BaLiAs (P-6m2): the biaxial strain in the (0001) plane that gives the wanted volume per atom

The biaxial strain in the (0001) plane at which the volume per atom of BaLiAs (P-6m2) reaches 28.2 Å³, within 0.1 Å³, is sought by calculations with PBE in GPAW. Calculations are available for -2.4, -1.2, 0, +1.2 and +2.4 % only.

A first run at 0 % gives 27.6 Å³.

So far the value is too low. +1.2 % is tried next, since stretching a crystal usually gives it more volume. It gives 28.2 Å³.

This result lies within the tolerance, so no further runs are made.